We seek the pressure at which CoRh (R-3m) has a maximum atomic spin moment of 1.701 μB, within 0.010 μB. The calculations use PBE+rVV10L in VASP. The structures used here come from a relaxation with PBEsol. Only the following settings can be computed: 0, 4, 8 and 12 GPa.

The first run is at 0 GPa. It gives 1.794 μB. An extreme setting was tried first. The value there is too high. Only one direction is left open. Setting 8 GPa is run next. It yields 1.666 μB. Draw a straight line through the last two points. It meets the target near 5.8 GPa. At 4 GPa, the closest setting, we get 1.739 μB. The search ends without a match. Neighbouring settings 4 GPa and 8 GPa bracket the target 1.701 μB. Both results lie outside the tolerance. Setting 8 GPa comes closest, with 1.666 μB. Interpolating between the two gives about 6.1 GPa.